Exercise: tuning the lattice parameter c of CdS (wurtzite) through the share of Cd replaced by Hg

The task is to find the share of Cd replaced by Hg that brings the lattice parameter c of CdS (wurtzite) to 6.833 Å, within 0.004 Å. Each run is a calculation with r2SCAN in the unnamed plane-wave code. The allowed settings are 0, 33.3, 66.7, 83.3 and 100 %, and no others.

Step 1: run at 0 %. The value is 6.766 Å. A first result below the target at the outermost setting leaves only one direction open. The search therefore turns to 33.3 % and finds 6.798 Å. A linear estimate from the last two runs gives about 70 %. The nearest setting we can use is 66.7 %. There the value is 6.821 Å. The linear estimate is 84 %. Of the available settings, 83.3 % is nearest. It yields 6.830 Å. The result agrees with the target 6.833 Å within the tolerance. We stop after four runs.